I looked for a crystal among 12 crystals of space group Pm-3m that contain oxygen whose transverse speed of sound is 3.08 km/s, allowing 0.06 km/s either way, using MACE-MPA-0 in MACE 0.3.16 on one candidate at a time. The mean atomic mass is already known for every candidate and is listed below.

```
candidate  mean atomic mass (u)
Y3MgO                     61.40
Sr3GaO                    69.72
Ba3GaO                    99.54
Ca3GaO                    41.19
Na3IO                     42.37
Ca3SiO                    32.86
CeZr3O8                   45.15
Ca3MnO4                   29.90
Mg3CdO4                   31.17
Ce3ZrO8                   53.30
ZnCd3O4                   58.33
Sc3GaO                    44.12
```

For crystals of space group Pm-3m that contain oxygen, earlier results suggest that the transverse speed of sound is mostly lower when the mean atomic mass is higher. I pick the next candidate with this in mind.

My first calculation is for Sc3GaO. The result is 3.83 km/s.

To bring the value down I go to a higher mean atomic mass: Y3MgO at 61.40 u gives 3.06 km/s.

So this is the one, found after two runs.